For CdSiN2 (R3m), the surface energy is to reach 0.28 J/m², within 0.02 J/m². The thickness of a film with (11-20) faces needed for this is found with PBE calculations in CP2K 2026.2. Values can be obtained at 4.8, 6.3, 7.9 and 9.5 Å, but not in between.

At 4.8 Å, the first run gives 0.67 J/m². Too high a result at the end of the range leaves only one direction open. The first run gave such a result. The next run therefore uses 6.3 Å. It yields 0.35 J/m².

This is closer, but still short of the target. The next run goes on to 7.9 Å. It gives 0.29 J/m². The result is close enough to the target. The search took three runs.